Which of the crystals of space group R3m that contain nitrogen has the wanted density?

We search 9 crystals of space group R3m that contain nitrogen for a density of 4.456 g/cm³, within 0.200 g/cm³, using PBEsol calculations in Quantum ESPRESSO, one candidate after another. Each candidate's mean atomic mass is given below. It does not need to be calculated:

```
candidate   mean atomic mass (u)
KLaBrN                     67.98
Li2Zn2PN                   31.60
HfTi2Nb2N5                 53.01
Al2GaInN4                  36.82
CuCSN                      30.41
Mg2AuN                     64.90
Hf2GeN4                    69.38
Al5B2N7                    18.18
ScAlIn2N4                  44.70
```

To pick the next candidate, we use a trend seen in earlier results for crystals of space group R3m that contain nitrogen: a higher mean atomic mass mostly comes with a higher density.

1. The search begins with Al5B2N7, whose density is 3.279 g/cm³.
2. With the value below the target, CuCSN is chosen for its higher mean atomic mass of 30.41 u. It yields 3.050 g/cm³.
3. The result for CuCSN moved away from the target, against the rule of thumb, so mean atomic mass is not all that counts. The search goes on. With the value below the target, Al2GaInN4 is chosen for its higher mean atomic mass of 36.82 u. It yields 5.146 g/cm³.
4. Taking a straight line through the last two points, the target falls at a mean atomic mass of about 34.71 u. Nearest among the rest is Li2Zn2PN at 31.60 u, giving 4.264 g/cm³.

Since the result lies within the tolerance, the search is over and this crystal is the one sought.